**Finding the strain along [1-100] under uniaxial stress at which TaMoTe2Se2 (P-6m2) has the required transverse strain**

optB88-vdW calculations in CP2K are used to find at which strain along [1-100] under uniaxial stress the transverse strain of TaMoTe2Se2 (P-6m2) equals −0.6 %, within 0.1 %. The accessible settings are limited to -2.4, -1.2, +1.2 and +2.4 %, and no intermediate values can be run.

Starting at −1.2 %, the result is 0.3 %.
Because a crystal that is stretched in one direction usually shrinks across it, a value that is too high indicates which side to search next. The choice is +2.4 %, giving −0.6 %.
This meets the target of −0.6 % within the tolerance, and no further runs are needed after two runs.